Take ScZnInO4 (R3m). We change its biaxial strain in the (0001) plane until the volume per atom is 12.39 Å³, within 0.03 Å³. The calculations are r2SCAN, done in VASP 6.6.1. There are runs at -2, -1, 0, +1 and +2 %. Those are the only settings we can use.

First try: 0 %. That gives 12.70 Å³.
The value came out too high. What we know is that stretching a crystal usually gives it more volume. So -1 % is the sensible next step. It gives 12.55 Å³.
A linear estimate from the last two points puts the target near -2.1 %. We run at -2 %, the closest available setting. That gives 12.39 Å³.
That result falls inside the tolerance. The search ends here, with three runs in total.